Which of 11 crystals that contain bismuth has a band gap of 0.834 eV, within 0.100 eV? This was determined by calculating the band gap of one candidate at a time in VASP 6.6.1 with HSE06. Earlier calculations provide formation energy for all candidates, as summarised below.

| candidate | structure | formation energy (eV/atom) |
|---|---|---|
| BaBiO3 | R-3 | -1.839 |
| TaBiO4 | I4_1/amd | -2.129 |
| Sr2ZnBiP | P2_1/m | -0.929 |
| In2CuBiSe2 | I-4m2 | -0.346 |
| Ba2Ca2BiAsS | I4mm | -1.462 |
| Sn2Bi2O7 | Fd-3m | -1.473 |
| YCu3Bi2O6 | C2/m | -1.433 |
| YBiO3 | P-3m1 | -2.366 |
| GaBiTeO6 | P312 | -1.404 |
| InBiO3 | Cm | -1.362 |
| MgSnBiP | I2_12_12_1 | -0.168 |

Since earlier results for crystals that contain bismuth show that a smaller band gap is mostly found together with a higher formation energy, the candidates were chosen accordingly. Starting with BaBiO3, a value of 0.981 eV is found. The value is too high. A candidate with a higher formation energy, Sn2Bi2O7 at -1.473 eV/atom, was calculated next and yields 3.864 eV. With Sn2Bi2O7, the value moved away from the target, which the rule of thumb did not predict. Formation energy therefore does not account for everything, and more candidates are tried. To bring the result down, MgSnBiP was tried, having a higher formation energy of -0.168 eV/atom. It gives 0.472 eV. A linear estimate from the last two results places the target near a formation energy of -0.307 eV/atom. The closest remaining candidate is In2CuBiSe2, at -0.346 eV/atom, which gives 0.000 eV. Contrary to the rule of thumb, In2CuBiSe2 moved the result away from the target. Formation energy alone does not decide the outcome, and the search goes on. To bring the result up, Sr2ZnBiP was tried, having a lower formation energy of -0.929 eV/atom. It gives 0.804 eV. The search therefore stops here, since this is the crystal that was sought.